Using UPET 0.3.1 at the PET-MAD-S 1.6 level, we calculate the longitudinal speed of sound of 11 crystals of four elements one at a time until a value of 3.610 km/s, within 0.080 km/s, is found.

Earlier calculations provide the mean nearest-neighbour distance for every candidate, as summarised in the following table.

| candidate | structure | mean nearest-neighbour distance (Å) |
|---|---|---|
| Si2Ge2SnC | P3m1 | 2.186 |
| Zn3CdTe2Se2 | Fmm2 | 2.547 |
| Ga2In4Sb3As3 | C2 | 2.586 |
| ZnGaAgSe3 | Cm | 2.445 |
| MgCd5Se3S3 | P3m1 | 2.560 |
| BeCuSn2As4 | I-4 | 2.374 |
| Be2Cd4Te5Se | Pmm2 | 2.622 |
| WMoAs2P2 | Cm | 2.365 |
| AlGa3Sb3P | Pmm2 | 2.566 |
| TaNbMoP3 | Amm2 | 2.495 |
| MgSiSbAs | I2_12_12_1 | 2.504 |

For crystals of four elements, earlier data suggest that the longitudinal speed of sound is mostly lower where the mean nearest-neighbour distance is larger, which is used to direct the search.

1. We begin with Ga2In4Sb3As3, for which the longitudinal speed of sound is 3.902 km/s.
2. With the value too high, a larger mean nearest-neighbour distance is sought, and Be2Cd4Te5Se (2.622 Å) is selected. It returns 3.591 km/s.

This crystal therefore meets the criterion of 3.610 km/s, and the search concludes after two runs.